Problem: find the biaxial strain in the (001) plane for which the minimum direct gap of Pb3Se2S (Immm) is 0.492 eV, within 0.007 eV. Method: calculations with PBE, carried out in VASP. The available settings are -1.2, 0, +1.2 and +2.4 %, and no other values can be run.

A first run is made at 0 %, and it gives 0.444 eV.

This is too low, and a single run does not show which way to go, so a second run is made at +2.4 %. It gives 0.516 eV.

A linear estimate based on the last two runs gives about +1.6 %. Running at the nearest setting, +1.2 %, yields 0.489 eV.

This is within the tolerance of the target, so the search ends here.